Using tblite with GFN1-xTB, the workflow calculates the maximum zone-centre phonon frequency without LO shift of 11 crystals that contain arsenic one by one until it finds a value of 447.7 cm⁻¹, within 8.0 cm⁻¹.

The table below lists the mean nearest-neighbour distance of each candidate, as known from earlier calculations.

| candidate | structure | mean nearest-neighbour distance (Å) |
|---|---|---|
| AlB3As2P2 | R3m | 2.0567 |
| Ga3SbAs3P | Pm | 2.4748 |
| Ga5SbAs6 | Pmm2 | 2.4966 |
| In6SbAs3P2 | P3m1 | 2.6216 |
| GaIn3AsN3 | Amm2 | 2.1567 |
| Al5InAs4P2 | Pmm2 | 2.4091 |
| Ga4As3P | Pmm2 | 2.4709 |
| Al6SbAsP4 | Pm | 2.3875 |
| In7As6P | R3m | 2.6196 |
| AlGa6Sb2As5 | Cm | 2.4957 |
| Ga4SbAs3 | P-43m | 2.5288 |

For crystals that contain arsenic, a larger mean nearest-neighbour distance has mostly been found together with a lower maximum zone-centre phonon frequency without LO shift in earlier results. The search uses this to decide which candidate to calculate next.

The first candidate is AlB3As2P2, whose maximum zone-centre phonon frequency without LO shift comes out as 730.5 cm⁻¹. This is too high, so the next candidate should have a larger mean nearest-neighbour distance. The choice is Al6SbAsP4, whose mean nearest-neighbour distance is 2.3875 Å, and it gives 424.4 cm⁻¹. The result falls short of the target, so the search moves to GaIn3AsN3, whose mean nearest-neighbour distance of 2.1567 Å is smaller. It gives 448.0 cm⁻¹. This crystal is therefore the one the search was looking for, and the search ends after three runs.